Goal: find, among 13 crystals that contain iodine, a crystal whose effective electron mass is within 0.02 mₑ of 0.50 mₑ. The effective electron mass of each candidate is calculated separately with PBE in Quantum ESPRESSO. Earlier calculations already provide the band gap for each candidate. These values are:

\begin{tabular}{lrr}
\hline
candidate & structure & band gap (eV) \\
\hline
Mg2PI & P3m1 & 2.0 \\
Ca2PI & R-3m & 1.7 \\
NaCu2AuHg2I8 & F222 & 0.5 \\
CsI & CsCl type & 3.7 \\
CsGeI3 & R3m & 1.0 \\
Cu3I2Br & Imm2 & 0.8 \\
KAs4IO6 & P6/mmm & 2.3 \\
AgI & rock salt & 0.7 \\
CsTlIBr & P4/mmm & 2.8 \\
K2In2IBr2Cl & P4mm & 2.3 \\
KIO4 & F-43m & 2.0 \\
Li2CuTeS3I & Cm & 1.1 \\
Cu5AgI6 & Pm & 1.0 \\
\hline
\end{tabular}

Earlier results show a trend for crystals that contain iodine. Those whose band gap is larger mostly have a larger effective electron mass, and this guides the selection.

The first candidate is CsGeI3, with an effective electron mass of 0.36 mₑ.

That is too low, so a crystal with a larger band gap comes next: Ca2PI, with a band gap of 1.7 eV. It gives 0.49 mₑ.

This is the crystal the search was looking for.